We calculate the minimum direct gap of 8 crystals that contain silicon one by one with HSE06 in PySCF 2.15.1 until one lands within 0.1 eV of 6.0 eV. We relax all structures with PBE before these calculations.

The mean atomic mass is known beforehand for each candidate:

\begin{tabular}{lrr}
\hline
candidate & structure & mean atomic mass (u) \\
\hline
Si2Ge & P3m1 & 43 \\
SiGe3 & P6\_3mc & 61 \\
Si3Ge5 & P-43m & 56 \\
SiGeO4 & F-43m & 27 \\
SiGe3 & P3m1 & 61 \\
SiGe3 & P-3m1 & 61 \\
ZrSiO4 & Cmmm & 31 \\
ZnSiN2 & P3m1 & 30 \\
\hline
\end{tabular}

Earlier results show a trend within crystals that contain silicon. A higher mean atomic mass mostly comes with a smaller minimum direct gap, which points to the next candidate. The first calculation, for ZnSiN2, returns a minimum direct gap of 1.9 eV. To raise the value, we pick a crystal with a lower mean atomic mass, SiGeO4 at 27 u. It gives 6.0 eV. This crystal fits the target of 6.0 eV, and the search stops here.